For Cs4LiV2AgO8 (Cm), the aim is a volume per atom of 19.531 Å³, within 0.020 Å³. The question is what strain along [100] under uniaxial stress gets there, and PBEsol calculations in VASP 6.6.1 answer it. Here the choice is restricted: a run can be set up at -3, -1.5, 0, +1.5 and +3 %, but nowhere else.

Starting at 0 %, the calculation gives 19.316 Å³. It is well established that stretching a crystal usually gives it more volume. Given that the current value is too low, +1.5 % is the natural next choice, and it yields 19.423 Å³.

The last two points, joined by a straight line, suggest about +3.0 %. Taking the nearest setting, +3 %, the result is 19.536 Å³. That is within the tolerance, so the search ends after three runs.